Question: at which strain along [0001] under uniaxial stress does the basal-plane lattice thermal conductivity at 300 K of TiSiC2 (P3m1) reach 104 W/(m K), within 1 W/(m K)? Answered with PET-OMAD-S calculations in UPET. Calculations can be done at -2, -1, +1 and +2 % only.

At +1 % the calculation gives 102 W/(m K). Too low. One run does not show which way to go, so a second run is made at -2 %: 75 W/(m K). That went the wrong way. Trying +2 % instead gives 108 W/(m K). Neither +1 % nor +2 % gives a result within the tolerance, although the target of 104 W/(m K) lies between them and no setting lies between the two. The nearer result comes from +1 %: 102 W/(m K). Interpolating linearly gives roughly +1.3 % for the setting that would hit the target.

The table gives every run in the order it was carried out.

\begin{tabular}{lr}
\hline
strain (\%) & basal-plane lattice thermal conductivity at 300 K (W/(m K)) \\
\hline
1 & 102 \\
-2 & 75 \\
2 & 108 \\
\hline
\end{tabular}